Choosing the biaxial strain in the (010) plane for a set volume per atom in Al6GaP7 (Cm)

The task is to find the biaxial strain in the (010) plane at which Al6GaP7 (Cm) has a volume per atom of 19.70 Å³, within 0.03 Å³. The calculations use MACE-MPA-0+D3(BJ) in MACE. Runs are possible only at -3, -2, -1 and 0 %.

The first run, at -3 %, gives 19.46 Å³. So far the value is too low. It is known that stretching a crystal usually gives it more volume. This points to -2 % as the next setting. The result is 19.68 Å³. The result is close enough to the target. No further runs are needed.